We search 11 crystals of space group I4_1/amd for a shear modulus of 57.1 GPa. The tolerance is 6.0 GPa. Candidates are calculated one at a time with r2SCAN in the unnamed code.

For each candidate, earlier calculations provide the formation energy. These values are collected below.

| candidate | formation energy (eV/atom) |
|---|---|
| ThSiO4 | -3.63 |
| WB | -0.38 |
| ZrTiC2 | -0.97 |
| CaWO4 | -2.82 |
| HfNbC2 | -0.93 |
| Co3Ni2Pt | -0.07 |
| TaBO4 | -2.93 |
| TiNbC2 | -0.91 |
| TiB | -0.87 |
| TaAlO4 | -3.11 |
| TaGaO4 | -2.57 |

For crystals of space group I4_1/amd, formation energy and shear modulus tend to rise together. A higher formation energy mostly means a higher shear modulus. This trend steers the search.

The search begins with TaGaO4, which gives 85.3 GPa. The last result is too high. So the next candidate has a lower formation energy: TaAlO4, at -3.11 eV/atom. It gives 102.8 GPa. The result for TaAlO4 moved away from the target, against the rule of thumb. So the formation energy is not all that counts. The search continues. We are above the target. We pick a crystal with a lower formation energy. That is ThSiO4, with -3.63 eV/atom, and it gives 60.4 GPa. This is the crystal we wanted. No further candidates are needed.